Among 9 crystals that contain yttrium, one with a mean nearest-neighbour distance of 1.940 Å within 0.030 Å is the goal. We compute the mean nearest-neighbour distance candidate by candidate with LDA in GPAW. Each candidate's mean atomic mass is known in advance, as the following table shows.

| candidate | structure | mean atomic mass (u) |
|---|---|---|
| LaYTa2O8 | C2 | 59.81 |
| Y3Al3Ni2Pd | P-6 | 63.50 |
| YZn | rock salt | 77.14 |
| RbYAl8 | C2/m | 39.02 |
| YScAl2O6 | I-42m | 28.38 |
| YTaN2 | P6_3/mmc | 74.47 |
| YNi3 | Cu3Au type | 66.25 |
| LaYH6O6 | P-6 | 23.56 |
| CaYGeH | P-6m2 | 50.66 |

Among crystals that contain yttrium, a higher mean atomic mass mostly goes with a larger mean nearest-neighbour distance, as earlier results show. The search uses this to pick candidates.

For the first candidate, YTaN2, the calculation gives 2.233 Å.

The value lies above the target, and Y3Al3Ni2Pd, with a lower mean atomic mass of 63.50 u, comes next. The calculation yields 2.650 Å.

For Y3Al3Ni2Pd, the value moves the wrong way despite its mean atomic mass, which shows the limits of the rule of thumb. The search continues. Since the value is too high, the search moves to YScAl2O6, whose mean atomic mass is lower at 28.38 u. Its result is 1.920 Å.

This crystal fits the target of 1.940 Å, and the search concludes after three runs in total.